The share of Ga replaced by Al at which the maximum zone-centre vibration frequency of GaP (zinc blende) attains 428.19 cm⁻¹, within 0.60 cm⁻¹, was located by means of PBE calculations in Quantum ESPRESSO 7.5. Runs are available at 0, 25, 50, 75 and 100 % and at no other settings.

The first calculation, at 75 %, gave 426.86 cm⁻¹.
With the value too low and only one run available, the direction was uncertain, so a second calculation was carried out at 100 %. It gave 428.30 cm⁻¹.
With this value inside the tolerance, the search was concluded.
An interpolation between the runs indicates that 428.19 cm⁻¹ itself would be obtained at roughly 98.1 %.